Finding the biaxial strain in the (110) plane at which GeO2 (rutile) has a given density

We want the density of GeO2 (rutile) to be 6.039 g/cm³, within 0.008 g/cm³. The question is which biaxial strain in the (110) plane gives this. Calculations with PET-OMat-S+D3(BJ) in UPET answer it. Only the following settings can be computed: 0, +0.5, +1 and +1.5 %.

We start at +0.5 %. The result is 5.986 g/cm³. The value so far is too low. We know that stretching a crystal usually lowers its density. So the next setting is 0 %, on the side this points to. It gives 6.037 g/cm³. The target of 6.039 g/cm³ is reached within the tolerance. The search ends after two runs.